**Which of the crystals of four elements has the wanted minimum optical phonon frequency**

Among 8 crystals of four elements, we look for one with a minimum optical phonon frequency of 34.0 cm⁻¹, within 6.0 cm⁻¹. Each candidate is calculated in turn with PET-OMat-S in UPET.

Previous calculations supply the following values of bulk modulus:

\begin{tabular}{lrr}
\hline
candidate & structure & bulk modulus (GPa) \\
\hline
VAlSiC & R3m & 151.7 \\
TiTaNb2Co4 & Amm2 & 189.2 \\
Y4InAgHg2 & R-3m & 58.8 \\
Ti4GeSn2C & Pm & 8.0 \\
La2VAlO6 & P4/mmm & 173.6 \\
In4SbAsP2 & Pm & 47.1 \\
HfTi2NbO8 & C222 & 177.0 \\
FeCuBC & Amm2 & 160.4 \\
\hline
\end{tabular}

For crystals of four elements, previous calculations show a trend: the bulk modulus and the minimum optical phonon frequency mostly rise together. A higher bulk modulus therefore suggests a higher minimum optical phonon frequency. Starting with Ti4GeSn2C, we obtain a minimum optical phonon frequency of 26.1 cm⁻¹. The last value is too low. A higher bulk modulus points to In4SbAsP2, at 47.1 GPa, which gives 33.3 cm⁻¹. The search stops here, since this crystal meets the requirement. It took two runs.